For CoPd (R-3m), I searched for the pressure that gives a change in volume per atom of -1.9 % within 0.1 %, using calculations with PBEsol in SIESTA. The settings available to me were 1.5, 3, 4.5 and 6 GPa, and no others.

The first calculation was at 3 GPa, and the result was -1.3 %.

Since the result was too high and a single run did not show the direction, I ran a second calculation at 1.5 GPa, which gave -0.7 %.

The straight line through the two most recent points meets the target at about 4.5 GPa, so I chose 4.5 GPa as the nearest possible setting. This gave -1.9 %.

That is close enough to the target of -1.9 %, and the search ended after three runs.

Here are all the runs described above, in the order in which I carried them out.

| pressure (GPa) | change in volume (%) |
|---|---|
| 3 | -1.3 |
| 1.5 | -0.7 |
| 4.5 | -1.9 |